Our task is to locate the share of As replaced by P that brings the lattice parameter a of Al2Ga2InAs5 (Cm) to 13.51 Å, within 0.03 Å, by means of PBE calculations in Quantum ESPRESSO 7.5. The search is restricted to the settings at which runs can be performed, namely 0, 20, 60, 80 and 100 %.

At 80 %, the initial run gives 13.21 Å.

The value falls short of the target, but one run does not tell us which way to proceed. We therefore try 100 %, which gives 13.09 Å.

A linear estimate from the last two results places the target near 30 %. We therefore run at 20 %, the nearest setting available, and obtain 13.52 Å.

This lies within the tolerance of the target, and the search ends here after three runs.